Mean nearest-neighbour distance of Ca2Mn3O8 (C2/m) as a function of share of Mn replaced by Ti

The aim is to find the share of Mn replaced by Ti at which Ca2Mn3O8 (C2/m) has a mean nearest-neighbour distance of 1.956 Å, within 0.002 Å. Method: PBEsol in VASP. Runs are possible only at the following settings: 0, 33.3, 66.7 and 100 %.

Starting at 33.3 % gives 1.951 Å. The value is below the target. With one run the direction is unknown, so a second run follows at 0 %. It gives 1.935 Å.

The last step went the wrong way. The next run goes to the other side, at 66.7 %, and gives 1.957 Å. Close enough to the target. Search finished after three runs. An interpolation between the runs gives about 61.1 % for exactly 1.956 Å.

For reference, the runs above are listed here in the order they were done.

```
share replaced (%)  mean nearest-neighbour distance (Å)
33.3                                              1.951
0                                                 1.935
66.7                                              1.957
```